Problem: which of 12 crystals that contain cadmium has a transverse speed of sound of 1.618 km/s, within 0.050 km/s? We calculate the transverse speed of sound one candidate at a time, with r2SCAN in VASP 6.6.1.

The table lists the mean nearest-neighbour distance of each candidate. These values come from earlier calculations.

```json
[
  {"candidate": "InCdAsTe", "structure": "R3m", "mean nearest-neighbour distance (Å)": 2.6859},
  {"candidate": "CdSO4", "structure": "Cmcm", "mean nearest-neighbour distance (Å)": 1.6065},
  {"candidate": "In2CdTe4", "structure": "I-4", "mean nearest-neighbour distance (Å)": 2.8221},
  {"candidate": "Cd2SeS", "structure": "P3m1", "mean nearest-neighbour distance (Å)": 2.5769},
  {"candidate": "CdCN2", "structure": "R-3m", "mean nearest-neighbour distance (Å)": 1.5173},
  {"candidate": "Ca3CdF8", "structure": "Pm-3m", "mean nearest-neighbour distance (Å)": 2.3538},
  {"candidate": "CdPd", "structure": "WC type", "mean nearest-neighbour distance (Å)": 2.8135},
  {"candidate": "KCdF3", "structure": "cubic perovskite", "mean nearest-neighbour distance (Å)": 2.3815},
  {"candidate": "AlGa2Cd3As3Se3", "structure": "Cm", "mean nearest-neighbour distance (Å)": 2.4952},
  {"candidate": "AlCd2CuSe4", "structure": "I-4", "mean nearest-neighbour distance (Å)": 2.4712},
  {"candidate": "CaCdF4", "structure": "P4/mmm", "mean nearest-neighbour distance (Å)": 2.3494},
  {"candidate": "HgCdTe2", "structure": "P-4m2", "mean nearest-neighbour distance (Å)": 2.8417}
]
```

Among crystals that contain cadmium, a larger mean nearest-neighbour distance mostly goes with a lower transverse speed of sound. This is known from earlier results. It helps us choose the next candidate.

Step 1: calculate CdPd. The result is 1.752 km/s.

We are above the target. We therefore move to a larger mean nearest-neighbour distance. The candidate HgCdTe2 has 2.8417 Å and gives 1.449 km/s.

This is too low. So we choose a crystal with a smaller mean nearest-neighbour distance: In2CdTe4, with 2.8221 Å. It gives 1.589 km/s.

The result agrees with the target 1.618 km/s within the tolerance. The search ends with this crystal after three runs.